## Tuning the density of states near the Fermi level of Cu2As (P4/nmm) through the thickness of a film with (100) faces

The density of states near the Fermi level of Cu2As (P4/nmm) should come to 0.76 states/eV per atom, within 0.02 states/eV per atom. I searched for the thickness of a film with (100) faces that does this, using r2SCAN+rVV10 in VASP 6.6.1. All crystal structures come from an earlier relaxation with PBEsol. We can only run it at 3.7, 5.6, 7.5 and 9.4 Å.

The starting point was 7.5 Å, which gave 0.50 states/eV per atom. That is too low. One run doesn't tell which way to go, so I ran a second one at 3.7 Å. It gave 0.77 states/eV per atom. So 3.7 Å does it, with 0.77 states/eV per atom. In total I needed two runs.